To identify a crystal with a Young's modulus of 83.98 GPa (tolerance 2.00 GPa) among 8 crystals that contain calcium, PBE+D3(BJ) calculations were run in CP2K 2026.2 for one candidate at a time. Previously calculated values of the mean nearest-neighbour distance for the candidates are summarised below.

| candidate | mean nearest-neighbour distance (Å) |
|---|---|
| Ca2LiGa (Heusler) | 3.20 |
| Ca3PbO (Pm-3m) | 2.62 |
| Ba2CaPbO (P4/mmm) | 2.84 |
| Ca2LiTl (Heusler) | 3.29 |
| CaAgAs (P6_3/mmc) | 2.78 |
| SrCaGe2O6 (P4/mmm) | 2.06 |
| Ca2LiIn (Heusler) | 3.30 |
| SrCaF4 (P4/mmm) | 2.43 |

Candidates were selected using the trend found earlier for crystals that contain calcium: a larger mean nearest-neighbour distance mostly came with a lower Young's modulus.

1. The initial candidate, Ba2CaPbO, gave a Young's modulus of 66.35 GPa.
2. The next candidate, CaAgAs, was chosen for its smaller mean nearest-neighbour distance of 2.78 Å, because the previous value was too low. It gave 84.38 GPa.

With this result, the crystal that was looked for had been found.